### Search of sheets that contain tellurium for a crystal of given energy above the bulk

Question: which of 9 sheets that contain tellurium reaches an energy above the bulk of 0.378 J/m², within 0.003 J/m²? I compute candidates one by one using r2SCAN+rVV10 in VASP.

Earlier calculations give the layer spacing of each candidate:

\begin{tabular}{lrr}
\hline
candidate & form & layer spacing (Å) \\
\hline
InTe & 3 layers & 8.969 \\
Mo2Te3S & 2 layers & 7.079 \\
BiTeCl & 3 layers & 6.345 \\
PbSb2Te4 & 2 layers & 14.187 \\
PtTe & 2 layers & 6.770 \\
MoTe2 & 4 layers & 7.123 \\
PbBi2Te4 & 2 layers & 14.326 \\
WTe2 & 2 layers & 7.132 \\
BiSbTe2S & 2 layers & 10.110 \\
\hline
\end{tabular}

Among sheets that contain tellurium, a larger layer spacing has mostly gone with a lower energy above the bulk in earlier results. This guides which candidate I try next. The first candidate is PtTe, and its energy above the bulk comes out as 0.656 J/m². Too high. I pick PbSb2Te4, with a larger layer spacing of 14.187 Å, and get 0.310 J/m². Too low. I pick BiSbTe2S, with a smaller layer spacing of 10.110 Å, and get 0.303 J/m². Against the rule of thumb, BiSbTe2S moved the value away from the target. The layer spacing does not decide everything. Since the value falls short, I move to a smaller layer spacing and choose WTe2 (7.132 Å). The result is 0.375 J/m². This is the crystal I was looking for, so the search ends here.